## Search over the pressure for a specified volume per atom in Pb (fcc)

Target: a volume per atom of 30.15 Å³ for Pb (fcc), within 0.09 Å³. The setting varied is pressure, and each run is carried out with PBEsol in SIESTA. No intermediate settings are available, as runs are limited to 0, 1, 2 and 3 GPa.

Starting at 0 GPa gives a value of 30.81 Å³. At this point the result is too high. It is known that pressure lowers the volume per atom, so the search moves to 2 GPa, obtaining 29.56 Å³. Drawing a straight line through the two most recent points suggests about 1.1 GPa. The closest setting that can be used is 1 GPa, yielding 30.19 Å³. The result is close enough to 30.15 Å³, and the search stops here after three runs.